I am searching for the strain along [100] under uniaxial stress that brings the transverse strain of HfTiSi3Ge (C2) to 0.149 %, within 0.020 %. Each run is a PET-OMAD-S calculation in UPET 0.3.1. For this, I am restricted to runs at -1, -0.5, +0.5 and +1 %.

I started at +1 % and got -0.149 %. So far the result is too low. I know that a crystal that is stretched in one direction usually shrinks across it, so the next setting to try was -0.5 %. It gave 0.078 %. The last two runs, joined by a straight line, point to about -0.97 %. The closest I can take is -1 %, which gives 0.158 %. Good enough: the result is within tolerance, and I made three runs in total.